## Screening crystals of space group I4/mmm by transverse speed of sound

The aim is to find, among 15 crystals of space group I4/mmm, one with a transverse speed of sound of 1.817 km/s, within 0.100 km/s. Candidates are calculated one by one with PET-OMAD-S in UPET 0.3.1.

Earlier calculations give the mean nearest-neighbour distance of each candidate:

| candidate | mean nearest-neighbour distance (Å) |
|---|---|
| Al2GaN3 | 2.03 |
| BaCu2Se2 | 2.65 |
| BaRu2As2 | 2.62 |
| MoSi2 | 2.59 |
| Al3Ru2 | 2.53 |
| CaCu2Si2 | 2.51 |
| CaNi2Si2 | 2.44 |
| ScZn2 | 2.70 |
| Ge | 2.45 |
| YRu2P2 | 2.48 |
| Nb4CN2 | 2.15 |
| Cd3SnTe4 | 3.01 |
| AgAuSn | 2.78 |
| Ca2ZnN2 | 2.04 |
| W4Mo3 | 2.72 |

The choice is guided by earlier results for crystals of space group I4/mmm: where the mean nearest-neighbour distance is larger, the transverse speed of sound is mostly lower.

1. First: Ge. Result: 2.392 km/s.
2. Above the target. MoSi2 has a larger mean nearest-neighbour distance, 2.59 Å, and gives 5.003 km/s.
3. The result of MoSi2 is further from the target, not closer. So more than the mean nearest-neighbour distance is at work. The search goes on. Since the value is too high, Cd3SnTe4 is tried next for its larger mean nearest-neighbour distance of 3.01 Å. It gives 1.796 km/s.

That matches 1.817 km/s within the tolerance. The search stops after three runs.